## Band gap of SnSe2 (CdI2 type) as a function of strain along [1-100] under uniaxial stress

For SnSe2 (CdI2 type), the strain along [1-100] under uniaxial stress is sought at which the band gap equals 1.46 eV to within 0.01 eV. The runs are done with QSGW in VASP. Before these calculations, all structures had been relaxed with r2SCAN+D3(BJ). Runs are available only at 0, +0.75, +1.5 and +2.25 %.

Starting at 0 % gives a value of 1.55 eV. The starting setting lay at the limit of the range, and its value exceeded the target. All remaining candidates lay on one side of it. +1.5 % was tried next and gave 1.46 eV. The target of 1.46 eV is met within the tolerance, and the search is complete.